# Search among crystals with the Heusler structure by mean nearest-neighbour distance

Among 10 crystals with the Heusler structure, the aim is a mean nearest-neighbour distance of 2.880 Å within 0.020 Å. Candidates are calculated one after another with optB88-vdW in VASP.

Known values of mean atomic mass for all candidates:

| candidate | mean atomic mass (u) |
|---|---|
| HfAlNi2 | 80.71 |
| Al2CoNi | 42.90 |
| Mg2AuAs | 80.13 |
| Lu2TlAg | 165.55 |
| LiPt2Sn | 128.95 |
| ZrAlNi2 | 58.90 |
| TiAlNi2 | 48.06 |
| Ca2AuAs | 88.01 |
| AlRu2Mo | 81.27 |
| LiAl2Ni | 29.90 |

For crystals with the Heusler structure, earlier results point to a trend: a higher mean atomic mass mostly comes with a larger mean nearest-neighbour distance. The choice of candidates follows it.

A first calculation, for Ca2AuAs, yields a mean nearest-neighbour distance of 3.125 Å. This is too high, so a crystal with a lower mean atomic mass comes next: TiAlNi2, whose mean atomic mass is 48.06 u. It gives 2.547 Å. Next is Mg2AuAs, with a mean atomic mass of 80.13 u, closest among the remaining candidates to the estimate of 71.08 u from a straight line through the last two results. It gives 2.905 Å. Since the result is too high, the next candidate has a lower mean atomic mass. ZrAlNi2, with 58.90 u, gives 2.649 Å. Search outcome: the results so far and the rule guiding the search indicate that the wanted crystal should have a mean atomic mass between 58.90 u and 80.13 u. None of the untried candidates falls in that range. The closest value found was that of Mg2AuAs, at 2.905 Å, after four runs.